The goal is the biaxial strain in the (0001) plane at which AlFeBi2O6 (R3) has an in-plane stress of 5.8 GPa, to within 0.7 GPa. Runs use PET-OMat-S in UPET. The calculations can be run at -2, -1, +1 and +2 % and at no other settings.

The search begins at +1 %, with a result of 3.2 GPa. More stretching needs more tensile stress. With the value so far too low, the search continues at +2 %, which yields 6.2 GPa. The run at +2 % gives 6.2 GPa, which meets the target of 5.8 GPa. In total this needed two runs.